# Pressure and the band gap of HfPbSO2 (P4/mmm)

Target: a band gap of 1.908 eV (within 0.008 eV) for HfPbSO2 (P4/mmm). The pressure is varied and each setting is calculated with HSE06@PBE in GPAW. Before these calculations, all structures had been relaxed with PBE. The entries for this crystal cover 0, 3, 6 and 12 GPa and no other settings.

Starting at 0 GPa, the run gives 2.076 eV. Because the first run, at the end of the range, gave too high a value, all remaining candidates lie on one side. The next is 6 GPa, with a result of 2.004 eV. Drawing a straight line through the last two runs puts the target near 14.0 GPa. The closest available setting is 12 GPa, which gives 1.908 eV. This satisfies the tolerance. No more settings are tried.